The question is at which share of Pb replaced by Sn the volume per atom of PbO2 (rutile) reaches 13.74 Å³, within 0.10 Å³. This is answered by calculations with PBEsol in VASP 6.6.1. Apart from 0, 25, 75 and 100 %, no settings are accessible to the runs.

A first calculation was made at 100 %, giving 12.21 Å³. 25 % was taken next, giving 13.68 Å³. This follows because the first run, made at an extreme setting, was too low, so only settings on one side were left. That lies within the tolerance, and no further runs were needed.